This section determines the pressure for which In2Au (antifluorite) has an elastic constant C12 of 73.7 GPa, with a tolerance of 1.0 GPa. The calculations were done with VASP 6.6.1 at the PBEsol level. Runs are limited to 0, 1, 2, 3 and 4 GPa.

The search starts at 2 GPa, with a result of 68.8 GPa. The value is too low, and the direction of change is not yet known, so a second run is made at 1 GPa, giving 63.4 GPa.

A straight line through the last two points meets the target at about 2.9 GPa, so the next run is at 3 GPa, the nearest available setting. It gives 74.3 GPa. The result is within the tolerance, so no further runs are needed. Total: three runs.